Controlling the band gap of InP (zinc blende) by strain along [110] under uniaxial stress

Calculations with PBE in GPAW 26.7.0 serve to find the strain along [110] under uniaxial stress that brings the band gap of InP (zinc blende) to 0.416 eV, to within 0.005 eV. Calculations are available only at -3, -2, -1 and 0 %, so the answer must be chosen from these settings.

In the first run, at 0 %, the value obtained is 0.474 eV.

The value from the first run, made at a limiting setting, exceeds the target. The search therefore continues on the only side left, where -2 % gives 0.419 eV.

This agrees with the target of 0.416 eV within the tolerance, so the search ends after two runs.